Among 13 crystals that contain selenium, is there one whose density comes to 5.0 g/cm³, within 0.1 g/cm³? The density of each candidate is worked out in turn, using r2SCAN in VASP.

What we do know beforehand is the mean atomic mass of every candidate, as follows.

| candidate | mean atomic mass (u) |
|---|---|
| Ti3Se4 (P6_3/m) | 65.6 |
| Ag2HgSiSe4 (I-4) | 95.0 |
| Ta3Se (P6_3/mmc) | 155.5 |
| SnSe (Pnma) | 98.8 |
| Sn2TeSe (P4/mmm) | 111.0 |
| Nb4GaSe8 (F-43m) | 82.5 |
| SnSe2 (P6_3/mmc) | 92.2 |
| SnSe (P4mm) | 98.8 |
| InSe2 (cubic Laves) | 90.9 |
| SnSe (zinc blende) | 98.8 |
| TiSe (zinc blende) | 63.4 |
| In3Se (Cu3Au type) | 105.9 |
| NaGeSe (P4/nmm) | 58.2 |

Looking at earlier results for crystals that contain selenium, a higher mean atomic mass generally comes with a higher density. This trend, limited to crystals that contain selenium, shapes the search.

Beginning with In3Se, we obtain a density of 6.6 g/cm³. That is too high, so the next candidate should have a lower mean atomic mass: InSe2, with 90.9 u. It gives 6.0 g/cm³. Joining the last two results with a straight line gives a mean atomic mass of about 65.9 u for the target, and among the remaining crystals Ti3Se4 (65.6 u) lies nearest. Its result is 5.0 g/cm³. This is the crystal being sought, so the search ends here.